# Matching a target lattice parameter a within a set of crystals of the CsCl type

We calculate the lattice parameter a of 13 crystals of the CsCl type one by one with vdW-DF-cx in SIESTA 5.4.2 until one reaches 3.0441 Å within 0.0200 Å. Each candidate comes with a known mean atomic mass, collected in the table below.

| candidate | mean atomic mass (u) |
|---|---|
| ZrIn | 103.02 |
| CuAg | 85.71 |
| CoRu | 80.00 |
| HfV | 114.72 |
| HfIn | 146.66 |
| LuAg | 141.42 |
| HfOs | 184.36 |
| FeRh | 79.38 |
| MnZn | 60.16 |
| TlF | 111.69 |
| GaIr | 130.97 |
| RuMo | 98.51 |
| LuMg | 99.64 |

Earlier results establish a rule that holds for crystals of the CsCl type: the mean atomic mass and the lattice parameter a mostly rise together. This rule steers the search.

We calculate CoRu first and obtain 2.8956 Å. The result is too low. A higher mean atomic mass points to LuMg, with 99.64 u, and the calculation gives 3.6845 Å. A straight line through the last two results crosses the target at a mean atomic mass near 83.70 u. We therefore calculate CuAg, whose mean atomic mass of 85.71 u is closest, and get 3.0575 Å. The value lies within the tolerance, so this is the crystal in question and no further candidates need checking.